Here the search runs over 8 crystals that contain calcium. The aim is a density of 4.875 g/cm³, within 0.100 g/cm³, and each candidate is calculated separately with PBE in VASP.

What we know in advance is the mean atomic mass of each candidate, shown in the table below.

```
candidate   structure  mean atomic mass (u)
CaHfTiPbO6        I-4                 56.96
NaCaAlAs2        Pmmm                 47.98
BaCaRu2O6      P4/mmm                 47.55
Ca2CdSnS4      P4/mmm                 54.94
Ca8ZnSnO10       R-3m                 33.24
SrCaF4         P4/mmm                 33.95
CaZrSeO2         Amm2                 48.45
Ca3MgSi2        Pn-3m                 33.45
```

In earlier results for crystals that contain calcium, the crystals whose mean atomic mass is higher mostly have a density that is higher. This trend guides the choice. The first candidate is NaCaAlAs2, whose density comes out as 2.723 g/cm³. Too low. Following the rule of thumb, we choose CaHfTiPbO6, whose mean atomic mass of 56.96 u is higher, and find 7.397 g/cm³. A straight line through the last two results puts the target at a mean atomic mass of about 52.11 u. Of the remaining candidates, Ca2CdSnS4 comes nearest, at 54.94 u, and it gives 3.940 g/cm³. After three runs, the search stops here with nothing found. Read together with the rule that guided the choice of candidates, the results place the mean atomic mass of the wanted crystal between 54.94 u and 56.96 u. No candidate that remains untried has a mean atomic mass in that interval, and the nearest value obtained was 3.940 g/cm³, for Ca2CdSnS4.